Screening of crystals of three elements for a given minimum direct gap

The aim was to find which of 8 crystals of three elements has a minimum direct gap of 0.48 eV, within 0.10 eV. Candidates were calculated one after another using HSE06 in VASP 6.6.1. All structures were first relaxed with r2SCAN, a method other than the one used here.

Each candidate is listed below with its known mean atomic mass.

\begin{tabular}{lrr}
\hline
candidate & structure & mean atomic mass (u) \\
\hline
BaSrSn & half-Heusler & 114.55 \\
GaInSe2 & I222 & 85.62 \\
MgZn2S3 & Cmc2\_1 & 41.87 \\
Cs2SnI6 & Fm-3m & 127.33 \\
NaMgBi & P4/nmm & 85.42 \\
B2SeC & I-42d & 28.15 \\
ZrHfO4 & R-3m & 55.62 \\
KCdSb & P4/nmm & 91.09 \\
\hline
\end{tabular}

Earlier results for crystals of three elements show that those with a higher mean atomic mass mostly have a smaller minimum direct gap. This trend guides the choice of candidates.

1. We started with NaMgBi, which gave 0.72 eV.
2. With the result above the target, we turned to KCdSb, whose mean atomic mass of 91.09 u is higher. It yielded 0.43 eV.

It is therefore the crystal that was looked for. The search required two runs.